# Selection of crystals of space group I-42m that contain nitrogen by Young's modulus

Among 9 crystals of space group I-42m that contain nitrogen, one is sought whose Young's modulus equals 286 GPa, to within 10 GPa. Candidates are calculated one after another with PBEsol, using VASP.

Previous calculations have established the volume per atom of each candidate, and these values are summarized in the table.

```
candidate    volume per atom (Å³)
Al4SeCN2                   13.154
K2Li2HfTiN4                15.991
GaAl3N4                    10.697
Al2GaBN4                    9.354
HfZnGa2N4                  12.282
Al4CN2O                    10.851
BeAl2SiN4                   9.434
Al4CSN2                    12.624
CsKY2Cd2N4                 23.064
```

The choice of candidates rests on earlier findings for crystals of space group I-42m that contain nitrogen, according to which their volumes per atom and Young's moduli mostly vary in opposite directions.

The first candidate is CsKY2Cd2N4, and its Young's modulus comes out at 45 GPa.

Because this value is below the target, the next calculation concerns Al4SeCN2, whose volume per atom is smaller, at 13.154 Å³. It returns 212 GPa.

The value lies below the target. The next candidate is therefore GaAl3N4, with a smaller volume per atom of 10.697 Å³, and its calculation yields 290 GPa.

GaAl3N4 meets the target with a value of 290 GPa. The search required three runs.